### Finding a crystal with a wanted Young's modulus among crystals that contain titanium

Here we look for a crystal with a Young's modulus of 249.2 GPa, within 8.0 GPa, among 11 crystals that contain titanium. One candidate at a time is calculated with PET-OMat-S using UPET.

Earlier calculations give the formation energy of each candidate, listed in the table below.

```
candidate  structure  formation energy (eV/atom)
HfTi3Si8        Amm2                      -0.545
TiNiSi4         F222                      -0.214
Hf2TiVN4      I4/mmm                      -1.576
TiAgIr2       P4/mmm                      -0.291
Zr2HfTiN4     P4/mmm                      -1.771
Ti2CuRh         P4mm                      -0.367
TiFe3Co2        Cmmm                      -0.119
HfTiNbN3        I4mm                      -1.519
Ti2Ta2CN        Cmm2                      -0.876
ZrTi5N6         C2/m                      -1.759
TiCdN2          R-3m                      -0.573
```

For crystals that contain titanium, earlier results show a common pattern: when the formation energy is higher, the Young's modulus is mostly lower. Let's use that to pick candidates.

1. Starting with ZrTi5N6, the calculation yields 369.8 GPa.
2. That is too high, so next is a crystal with a higher formation energy: TiCdN2, at -0.573 eV/atom. It gives 170.3 GPa.
3. Next, we draw a straight line through the last two results. It meets the target near a formation energy of -1.042 eV/atom, so we take Ti2Ta2CN, the closest remaining candidate at -0.876 eV/atom, and get 304.8 GPa.

After three runs, it is time to take stock. The rule behind the search, together with the results we have, places the wanted formation energy between -0.876 eV/atom and -0.573 eV/atom. No candidate that is still untried lies in that range. Of everything computed, Ti2Ta2CN came nearest, at 304.8 GPa.